Target: a strain normal to the plane of -0.46 % for CaO (rock salt), to within 0.10 %. Variable: biaxial strain in the (111) plane. Calculations: r2SCAN+D3(BJ)-ATM, the unnamed code. Calculations are available only at -1.6, -0.8, +0.8 and +1.6 %.

The search begins at -0.8 % with a result of 0.47 %. The result is too high. The next setting, +0.8 %, was taken on the side indicated by the fact that a crystal that is stretched in a plane usually gets thinner across it. It gave -0.47 %. This meets the target within the tolerance. No further runs were made.